Objective: the biaxial strain in the (110) plane at which Na2S (antifluorite) has an in-plane stress of -2.299 GPa, to within 0.200 GPa. Method: MACE-MPA-0 as implemented in MACE. Calculations are available only at the following settings: -3, -1.5, +1.5 and +3 %.

The search starts at +1.5 %, giving 0.934 GPa. The current value is too high. Since more stretching needs more tensile stress, the next run uses -3 % and gives -2.201 GPa. This lies within the tolerance, and the search ends.